We search 13 crystals that contain silver for one with a volume per atom of 15.99 Å³, within 0.70 Å³. Each candidate is calculated separately with PBE in VASP. The mean atomic mass of each candidate is already known:

```
candidate             mean atomic mass (u)
Ag3Bi (Cu3Au type)                     133
Cs5AgSe3 (P-62m)                       112
Ba5HoNi3Ag3 (Pmc2_1)                   113
CuAg3Au8 (C222)                        164
Y6MgAg (P-6m2)                          83
NiCu2Ag (I4/mmm)                        73
CuAg2Sn (Pmm2)                          99
Zn6AgAu (R-3m)                          87
InAg3 (C2/m)                           110
AgPbOF (P4/nmm)                         88
FeAgSO (R3m)                            53
Ta4Al3Co8Ag (I4/mmm)                    87
Ag6IClO2 (P4/mmm)                       84
```

Earlier results for crystals that contain silver show that a higher mean atomic mass mostly goes with a larger volume per atom. This guides the choice. First candidate: CuAg2Sn, with 17.92 Å³. Since the result is too high, the next candidate has a lower mean atomic mass: Zn6AgAu, at 87 u, giving 15.61 Å³. That matches 15.99 Å³. The search ends after two runs.